## The maximum zone-centre phonon frequency without LO shift of crystals of space group P3m1: a screening

Calculations with PBEsol in VASP, one candidate at a time, should find which of 11 crystals of space group P3m1 has a maximum zone-centre phonon frequency without LO shift of 518.7 cm⁻¹ within 20.0 cm⁻¹. For each candidate, the volume per atom is already known from earlier calculations:

| candidate | volume per atom (Å³) |
|---|---|
| Zn3BeTe4 | 26.485 |
| CoCuPdSn | 15.844 |
| MgPbTeSe | 34.252 |
| Zn3BeS4 | 17.993 |
| MoSi3C4 | 10.946 |
| Cd2PbSe3 | 31.325 |
| Zn3HgSeS3 | 21.489 |
| YScBN3 | 10.219 |
| Zn3BeSe4 | 21.058 |
| MgBeSe2 | 21.328 |
| ZnCdHgS3 | 23.088 |

Earlier results for crystals of space group P3m1 show that those with a larger volume per atom mostly have a lower maximum zone-centre phonon frequency without LO shift, and this guides the choice of the next candidate.

1. The first candidate, MgPbTeSe, gives 275.2 cm⁻¹.
2. The result lies below the target. We therefore turn to Zn3BeTe4, whose volume per atom of 26.485 Å³ is smaller, and obtain 461.6 cm⁻¹.
3. A linear estimate gives a volume per atom of about 24.106 Å³. ZnCdHgS3 comes nearest among the remaining candidates, with 23.088 Å³, and its result is 322.8 cm⁻¹.
4. With ZnCdHgS3, the result departs from the target despite the rule of thumb, so the volume per atom alone does not settle it. A smaller volume per atom should raise the value, so we try Zn3BeS4 (17.993 Å³) and find 580.6 cm⁻¹.
5. The last two points, on a straight line, place the target near a volume per atom of 19.216 Å³. We choose Zn3BeSe4, whose volume per atom of 21.058 Å³ comes closest, and obtain 512.4 cm⁻¹.

With this result, the search has found the crystal it needs.